## Finding the biaxial strain in the (0001) plane that gives LiCoO2 (R-3m) a target band gap

At what biaxial strain in the (0001) plane does LiCoO2 (R-3m) reach a band gap of 0.96 eV, to within 0.01 eV? To find out, we run PBEsol calculations in FLEUR at several settings. You can choose from -1.2, 0, +1.2 and +2.4 %. Other settings cannot be run.

We start at 0 % and get 0.99 eV. Too high so far. A second run at -1.2 % will show which direction to take, and it gives 1.03 eV. A linear estimate from the last two runs suggests +0.9 %. The nearest setting on offer is +1.2 %, and it gives 0.94 eV. The search ends without a match. The target 0.96 eV lies between the results for 0 % and +1.2 %, which are neighbouring settings, but neither result is within the tolerance. The closest is +1.2 %, with 0.94 eV. A straight line between the two results reaches the target at about +0.7 %.

All runs are summarised in the following table, kept in the order in which they ran.

| strain (%) | band gap (eV) |
|---|---|
| 0 | 0.99 |
| -1.2 | 1.03 |
| 1.2 | 0.94 |